Which biaxial strain in the (0001) plane brings the volume per atom of Li2NbBiO6 (R3) to 11.09 Å³? We accept results within 0.01 Å³. Each run is done with SIESTA at the PBEsol level. Only the settings -1.5, -1, -0.5 and 0 % are available for runs.

At 0 %, the first calculation gives 11.24 Å³. The last result is too high. The relevant physics is that stretching a crystal usually gives it more volume. −1 % lies on the side this suggests. Its result is 11.09 Å³. This matches 11.09 Å³ within the tolerance. No further runs are needed.